Our task is to find a crystal. It should have an effective electron mass of 0.562 mₑ, within 0.010 mₑ. The candidates are 10 crystals that contain calcium, and we calculate them one by one with r2SCAN in GPAW 26.7.0.

Before we start, let us look at what is known. Earlier calculations provide the band gap of each candidate. The table lists them.

| candidate | structure | band gap (eV) |
|---|---|---|
| CaTe | rock salt | 1.980 |
| BaCaHf2O6 | Pmm2 | 4.138 |
| Ca4Sb2O | I4/mmm | 1.302 |
| RbCaCO3F | P-6m2 | 4.975 |
| CaAl2C2 | P-3m1 | 1.157 |
| Ca10ZnCdO12 | C2/m | 3.789 |
| CaTe2 | Pa-3 | 2.052 |
| CaS | rock salt | 2.837 |
| Ca2ZrHfO6 | R3m | 4.468 |
| NaCaBr3 | cubic perovskite | 3.793 |

For crystals that contain calcium, a larger band gap mostly goes with a larger effective electron mass. Earlier results show this. It helps us pick the next candidate.

Let us begin with CaS. Its effective electron mass is 0.428 mₑ. This falls short of the target. Next we look for a larger band gap. We take Ca10ZnCdO12, whose band gap is 3.789 eV. It yields 0.452 mₑ. This result is too low. So we pick a crystal with a larger band gap. We choose Ca2ZrHfO6, whose band gap is 4.468 eV. It gives 0.565 mₑ. This is the crystal we were looking for. The search stops here.